Crystals with the half-Heusler structure: screening by elastic constant C11

Which of 12 crystals with the half-Heusler structure has an elastic constant C11 of 67.09 GPa, within 7.00 GPa? The elastic constant C11 is calculated with PET-OMat-S in UPET, one candidate at a time. The table lists the formation energy of every candidate, taken from earlier calculations.

| candidate | formation energy (eV/atom) |
|---|---|
| MnPtP | -0.281 |
| FeNiSb | 0.021 |
| InCuSn | -0.010 |
| ZrNiGe | -0.770 |
| CuAgPt | 0.242 |
| GdNiSb | -0.880 |
| GaAuSi | 0.072 |
| CdCuSb | 0.004 |
| ZrPtGe | -1.011 |
| HfNiSn | -0.634 |
| InCuAu | -0.015 |
| ZrPdGe | -0.779 |

Earlier results for crystals with the half-Heusler structure show that those with a higher formation energy mostly have a lower elastic constant C11. This trend guides the choice of candidates, and it applies only to crystals with the half-Heusler structure. The first candidate is ZrPdGe, with an elastic constant C11 of 171.90 GPa. Too high: the search moves to a higher formation energy, choosing InCuAu (-0.015 eV/atom). The result is 69.78 GPa. This crystal is the one sought, and the search ends after two runs.